This search looked for a crystal among 8 films with (10-11) faces that contain germanium whose density of states near the Fermi level was 0.916 states/eV per atom to within 0.020 states/eV per atom. Each candidate was calculated separately with PBEsol in the unnamed plane-wave code.

Earlier calculations had already given mean nearest-neighbour distance for every candidate. These values are listed below.

| candidate | crystal structure | film | mean nearest-neighbour distance (Å) |
|---|---|---|---|
| NbCo6Ge6(10-11) | P6/mmm | 3.7 Å | 2.30 |
| Cu3Ge(10-11) | P6_3/mmc | 12.2 Å | 2.48 |
| Fe4GeSn3(10-11) | – | 8 Å, Ge at the surface | 2.49 |
| VCo6Ge6(10-11) | P6/mmm | 3.7 Å | 2.30 |
| GeBi2Te2Se2(10-11) | R-3m | 7.1 Å | 2.76 |
| Ta18Al19Ge2(10-11) | – | 13 Å, Ge at the surface | 2.63 |
| GeSb2Te4(10-11) | R-3m | 11.0 Å | 2.82 |
| HfFe6Ge6(10-11) | P6/mmm | 11.3 Å | 2.44 |

Candidates were picked using a trend seen in earlier results for films with (10-11) faces that contain germanium, where those with a larger mean nearest-neighbour distance mostly showed a lower density of states near the Fermi level. The first calculation, for HfFe6Ge6(10-11), gave 0.895 states/eV per atom. To bring the value up toward the target, NbCo6Ge6(10-11) was taken next for its smaller mean nearest-neighbour distance of 2.30 Å. The result was 0.908 states/eV per atom. With a result within the tolerance around the target of 0.916 states/eV per atom, this crystal was taken as the match after two runs.